This section seeks, among 11 crystals of space group P3m1, one whose longitudinal speed of sound is 4.30 km/s within 0.20 km/s. Each candidate is calculated in turn with MACE-MPA-0 in MACE.

From earlier calculations, the mean nearest-neighbour distance is available for every candidate. These values appear in the table that follows.

| candidate | mean nearest-neighbour distance (Å) |
|---|---|
| CdCo7O8 | 2.010 |
| TaMo7N8 | 2.176 |
| Al7Co4Cu3 | 2.462 |
| Co3Ni2Pd | 2.476 |
| NbCrCN | 2.078 |
| HfMoC | 2.177 |
| ZrFe6Si3Ge3 | 2.451 |
| NiAuSnSb | 2.675 |
| PtSi5SnC5 | 1.946 |
| MnCoPd | 2.509 |
| Ge2SnTeSe2 | 2.793 |

Within crystals of space group P3m1, earlier results show that the longitudinal speed of sound is mostly lower where the mean nearest-neighbour distance is larger. This tendency guides the selection.

The first candidate is Ge2SnTeSe2, with a longitudinal speed of sound of 2.87 km/s. Too low a result points to a smaller mean nearest-neighbour distance, and MnCoPd, at 2.509 Å, is calculated next, yielding 4.62 km/s. The result is too high, so the next candidate should have a larger mean nearest-neighbour distance: NiAuSnSb, at 2.675 Å, which gives 3.61 km/s. Taken together, the three runs narrow the expected mean nearest-neighbour distance of the wanted crystal to the range between 2.509 Å and 2.675 Å, with 4.30 km/s as the aim. None of the candidates not yet tried lies in that range, so the search stops here. The closest value obtained was 4.62 km/s, for MnCoPd.